### Finding a target work function among films with (010) faces

Among 12 films with (010) faces, I searched for a work function of 4.217 eV within 0.050 eV, running PBE in GPAW for one candidate at a time. Each candidate already has a calculated mean nearest-neighbour distance from earlier work. These are the values:

```
candidate,crystal structure,film,mean nearest-neighbour distance (Å)
BaSrBi(010),Imm2,8.0 Å,3.53
W3Si4Ge2(010),Fmm2,6.9 Å,2.55
TiPdSi2(010),Pmn2_1,11.8 Å,2.52
Cu2PdPt(010),C2/m,4.1 Å,2.58
HfTiSi2(010),–,"8 Å, Hf at the surface",2.65
GaIn2Sb2As(010),Imm2,13.5 Å,2.66
TiTaSiGe(010),Cm,3.6 Å,2.58
In8CuAu(010),C222,6.0 Å,2.81
AlCuPt(010),Ima2,6.5 Å,2.42
TiPtSi2(010),–,"9 Å, Si at the surface",2.43
Al3Ga(010),C2/m,5.8 Å,2.82
TaVO4(010),Cmmm,13.5 Å,1.97
```

Among films with (010) faces, a larger mean nearest-neighbour distance has mostly gone with a smaller work function in earlier results, so the search uses that.

1. First candidate: Cu2PdPt(010), with a work function of 4.761 eV.
2. Above target, so the next candidate has a larger mean nearest-neighbour distance: Al3Ga(010) at 2.82 Å. It gives 4.192 eV.

This crystal meets the target within the tolerance. Total: two runs.